### Transverse strain of GaSb (wurtzite) as a function of strain along [11-20] under uniaxial stress

Target: a transverse strain of 0.412 % for GaSb (wurtzite), within 0.050 %. Setting varied: strain along [11-20] under uniaxial stress. Method: r2SCAN in VASP. Values are available at -2.4, -1.2, +1.2 and +2.4 %. Other settings have no entries.

The search begins at +1.2 %, with a result of -0.255 %.

The last value was too low. It is known that a crystal that is stretched in one direction usually shrinks across it. The next run therefore uses -1.2 %, and the result is 0.252 %.

A straight line through the last two runs reaches the target at about -2.0 %. The nearest available setting is -2.4 %. It gives 0.503 %.

No setting meets the target. -2.4 % and -1.2 % are neighbours, and the target of 0.412 % lies between their results. Neither result is within the tolerance. The closest is -2.4 %, with 0.503 %. A straight line between the two results reaches 0.412 % at about -2.0 %.